**Finding the biaxial strain in the (110) plane at which Cu2HgGeS4 (I-42m) reaches a given strain normal to the plane**

Calculations with PET-OMAD-S in UPET are used to find the biaxial strain in the (110) plane that brings the strain normal to the plane of Cu2HgGeS4 (I-42m) to -0.9 %, within 0.1 %. Calculations are available only at the following settings: -1, -0.5, +0.5 and +1 %.

The first run, at +0.5 %, gives -0.4 %. Because a crystal that is stretched in a plane usually gets thinner across it and the value so far is too high, +1 % is the setting to try next. It gives -0.9 %. This is within the tolerance, which ends the search after two runs.